This entry records a search over biaxial strain in the (110) plane for Fe2CoGe (F-43m). The target is a Fermi velocity of 3.63 ×10⁵ m/s, within 0.02 ×10⁵ m/s, and each run is a PBEsol calculation in VASP. The available runs cover -2, -1, 0, +1 and +2 % and nothing in between.

The run at +1 % comes out at 3.69 ×10⁵ m/s. That is too high, and one run does not tell me which way to go, so I try 0 % next. It gives 3.78 ×10⁵ m/s.

By a linear estimate from the last two runs, the target lies near +1.7 %. I run the closest available setting, +2 %, and get 3.60 ×10⁵ m/s. Neither +1 % nor +2 % gives a result within the tolerance, although these neighbouring settings bracket the target of 3.63 ×10⁵ m/s. +2 % is the closer of the two, with 3.60 ×10⁵ m/s. If the value changes linearly between them, the target lies at about +1.7 %.